Search among crystals that contain caesium for a set static permittivity

Using ABINIT with PBEsol, candidates among 8 crystals that contain caesium are calculated one by one until one has a static permittivity of 9.40, within 0.30. From previous calculations, the band gap of each candidate is listed below.

```json
[
  {"candidate": "Cs2AgBiCl6 (Fm-3m)", "band gap (eV)": 1.59},
  {"candidate": "CsCl (rock salt)", "band gap (eV)": 4.89},
  {"candidate": "Cs4SnS4 (P-43m)", "band gap (eV)": 2.31},
  {"candidate": "CsBr (rock salt)", "band gap (eV)": 4.30},
  {"candidate": "Cs2BrCl (R-3m)", "band gap (eV)": 4.52},
  {"candidate": "Cs2LiBiBr6 (Fm-3m)", "band gap (eV)": 2.84},
  {"candidate": "Cs2AgSbCl6 (Fm-3m)", "band gap (eV)": 1.13},
  {"candidate": "CsBr (CsCl type)", "band gap (eV)": 4.40}
]
```

Earlier results for crystals that contain caesium show that those with a larger band gap mostly have a lower static permittivity. This guides the choice.

Starting with Cs2AgSbCl6, the static permittivity comes out at 13.08. Since the value is too high, a crystal with a larger band gap is chosen next. This is Cs4SnS4, with 2.31 eV, and it gives 9.28. This crystal fits the target, and the search ends after two runs.